Strain along [010] under uniaxial stress required for a target transverse strain of BiBr3 (P2_1/c)

Calculations with rev-vdW-DF2 in VASP 6.6.1 determine the strain along [010] under uniaxial stress at which the transverse strain of BiBr3 (P2_1/c) comes to -0.30 %, within 0.03 %. Settings other than -1, -0.5, +0.5 and +1 % are not available.

The first run, at -0.5 %, gives 0.15 %. With the value too high and given that a crystal that is stretched in one direction usually shrinks across it, the next run uses +1 %. It gives -0.28 %. The result is within the tolerance, so the search stops here, after two runs.